**Screening crystals that contain tantalum for a chosen formation energy**

Runs with r2SCAN in VASP are used to find a crystal with a formation energy of -2.2881 eV/atom, within 0.1000 eV/atom. There are 14 crystals that contain tantalum to choose from, and they are calculated one at a time.

The table shows the mean nearest-neighbour distance for each candidate. These values were obtained in earlier calculations.

```
candidate	mean nearest-neighbour distance (Å)
Hf2TaNbN4 (P-6m2)	2.221
TaNbP2 (P1)	2.532
TaBiO4 (I4_1/amd)	1.940
TaAsO5 (C2/c)	1.754
TiTaSi2 (P2_1/m)	2.481
Ta3Nb5 (Pmmm)	2.846
TaGe2 (P6_222)	2.660
ZrTi2TaSi6Ge2 (C2)	2.574
Ti2TaPd3Si2Ge (Pm)	2.514
TiTaCo3Ru3 (P-4m2)	2.617
Ta3Cu (Cu3Au type)	2.864
TaSi3Ge3C (P3m1)	2.220
Ta3WN2 (Imm2)	2.159
TiTaSi (Ima2)	2.580
```

Among crystals that contain tantalum, a larger mean nearest-neighbour distance mostly goes with a higher formation energy. The search uses this to pick candidates.

Ti2TaPd3Si2Ge is calculated first. It gives -0.7103 eV/atom. This is above the target. The next crystal is TaBiO4, whose mean nearest-neighbour distance of 1.940 Å is smaller. It gives -2.2722 eV/atom. This is within the tolerance. This crystal is the one sought.